The target is a minimum direct gap of 1.03 eV, within 0.06 eV, among 10 crystals that contain arsenic. Calculations with r2SCAN in VASP 6.6.1 were done for one candidate at a time. For each of the candidates, the volume per atom is known from previous calculations. These values are given below.

<table>
<tr><th>candidate</th><th>volume per atom (Å³)</th></tr>
<tr><td>TlAsS2 (R-3m)</td><td>22.908</td></tr>
<tr><td>Ga4SbAs3 (Pmm2)</td><td>24.195</td></tr>
<tr><td>Al4Sb2AsP (P3m1)</td><td>25.433</td></tr>
<tr><td>Al4AsP3 (Cm)</td><td>21.048</td></tr>
<tr><td>Al2Ga3As5 (I-4m2)</td><td>22.800</td></tr>
<tr><td>Ag6AsPS8 (Pm)</td><td>21.962</td></tr>
<tr><td>BAs (zinc blende)</td><td>13.708</td></tr>
<tr><td>Al3CuAs2Te2 (P-4m2)</td><td>25.030</td></tr>
<tr><td>In4SbAsP2 (P-4m2)</td><td>28.616</td></tr>
<tr><td>Y4AsClO4 (P2/m)</td><td>17.204</td></tr>
</table>

For crystals that contain arsenic, earlier results suggest that a larger volume per atom usually goes with a smaller minimum direct gap. This trend helped to decide which candidate to try next. For the first candidate, Ga4SbAs3, the minimum direct gap is 0.44 eV. As this is too low, a crystal with a smaller volume per atom was needed, and Ag6AsPS8, at 21.962 Å³, gives 1.05 eV. This lies close enough to the target of 1.03 eV, so the search ended with this crystal after two runs.